We wanted to find the thickness of a film with (100) faces at which PbClF (P4/nmm) had an electron affinity of 2.564 eV, give or take 0.020 eV. For that we ran HSE06@PBE in GPAW. The structures we used had already been relaxed with LDA, a different method from the one used here. Only the settings 4, 6, 8 and 10 Å are admissible for the calculations.

The first run, at 8 Å, gave 2.505 eV.
That was too low, and from one run we could not tell which way to move, so we ran a second one at 10 Å. It gave 2.462 eV.
The result moved away from the target, so 6 Å, on the other side, came next. It gave 2.570 eV.
That was within the tolerance, so we stopped there.

To keep track, we put all of those runs into one table, in the order we ran them.

```
thickness (Å)  electron affinity (eV)
8                               2.505
10                              2.462
6                               2.570
```